The band gap of crystals of space group I-4 and the search for a target value

This part of the report searches 13 crystals of space group I-4 for one with a band gap of 3.06 eV, within 0.10 eV, and the band gap of each candidate is calculated in turn with r2SCAN in VASP. For the structures, I used geometries that had been relaxed earlier with PBEsol. The following table gives the mean atomic mass of each candidate, which was known before the search.

```
candidate    mean atomic mass (u)
MgCd2HgTe4                  120.0
MgAl2GeN4                    25.9
AlGaInBiSb4                 113.4
LaScAlBiO6                   51.6
HfZn4SiO8                    42.6
Ga2CdSe4                     81.1
Li2AlInSe4                   58.9
MgIn2GeN4                    47.8
InPS4                        45.7
AlInCu2Te4                   97.4
BaSrWMoO8                    52.7
MgZn4O5                      36.6
MgGa2GeN4                    36.6
```

Earlier results for crystals of space group I-4 show that those with a higher mean atomic mass mostly have a smaller band gap, and this trend was used to guide the choice of candidates.

I started with MgAl2GeN4, and its band gap comes out as 3.62 eV.

The result is too high, which points to a higher mean atomic mass. The next candidate is therefore HfZn4SiO8, with a mean atomic mass of 42.6 u, and it gives 3.02 eV.

That is within the tolerance, which identifies this crystal as the one being searched for.